This section searches for the thickness of a film with (100) faces at which LiGeBO4 (I-4) has a band gap of 2.4 eV, within 0.1 eV. The runs use PBEsol in the unnamed code. At present, the runs are limited to 4.5, 6.8, 9 and 11.3 Å.

At 9 Å, the starting run gives 3.4 eV. Too high so far. A single point cannot tell which way the value moves, so another run is made at 4.5 Å, giving 2.2 eV. The runs at 4.5 Å and 9 Å enclose the target. At 6.8 Å, between them, the result is 2.5 eV. That result is close enough to 2.4 eV, and the search stops after three runs.